## Finding the pressure that gives MnNi (CsCl type) a chosen volume per atom

At which pressure does the volume per atom of MnNi (CsCl type) reach 10.75 Å³, within 0.05 Å³? MEAM calculations in LAMMPS 22 Jul 2025 answer this. Runs are possible at 0, 5, 10 and 15 GPa, and at no other setting.

We start at 0 GPa and obtain 11.68 Å³.
The current result is too high. We use the fact that pressure lowers the volume per atom and choose 10 GPa as the next setting. This run gives 11.03 Å³.
The linear estimate from the last two runs points to about 14.3 GPa. We run at 15 GPa, the closest available setting, and obtain 10.77 Å³.
That is close enough to the target 10.75 Å³, and the search ends. It takes three runs in total.